Finding the strain along [001] under uniaxial stress that gives In2TeS (Pmn2_1) a chosen band gap

The task: find the strain along [001] under uniaxial stress at which In2TeS (Pmn2_1) has a band gap of 0.926 eV, within 0.008 eV. We calculate with LDA in GPAW. The calculations start from crystal structures that r2SCAN has already relaxed. Runs are available at -1, 0, +1 and +2 % and at no other setting, so the answer must be one of these.

We start with -1 % and obtain 1.008 eV.

Our first choice is the setting at one end of the range, and the result is too high. Only one side is left to search. We continue with 0 %, which gives 0.993 eV.

The last step goes the right way but not far enough, so we move on to +1 %. It gives 0.921 eV.

The result matches 0.926 eV within the tolerance, which ends the search.

Here are all the runs from this section, in the order we carried them out.

| strain (%) | band gap (eV) |
|---|---|
| -1 | 1.008 |
| 0 | 0.993 |
| 1 | 0.921 |